At which share of Zn replaced by Cd does ZnS (P6_3mc) reach a lattice parameter a of 4.1468 Å, within 0.0200 Å? We answer that by running MACE-MPA-0 calculations in MACE. Keep in mind that the choices are 0, 37.5, 62.5, 87.5 and 100 %. We can't do a run at any other setting.

Our first run is at 0 %, and it comes out at 3.8515 Å. Here the first run already used the outermost setting and landed too low. With only one side left to try, we take 37.5 %, and the result is 3.9858 Å. A linear estimate based on the last two runs says about 82 %. The nearest setting we have is 87.5 %, giving 4.1587 Å. So we're within the tolerance, and that ends the search.